### Locating the pressure at which TiN (rock salt) attains a given lattice parameter a

We seek the pressure at which the lattice parameter a of TiN (rock salt) equals 4.2541 Å to within 0.0030 Å. The calculations use revPBE as implemented in VASP. Runs are limited to 0, 3, 6 and 12 GPa, and no intermediate settings are available.

We begin at 0 GPa, which gives 4.2684 Å.
So far the value is too high. It is known that pressure usually shortens the lattice parameters. The search therefore moves to 6 GPa, which gives 4.2378 Å.
A linear estimate from the last two results places the target near 2.8 GPa. We therefore run at 3 GPa, the closest available setting, and obtain 4.2527 Å.
The target value is thus reached within the tolerance, and the search ends at this point.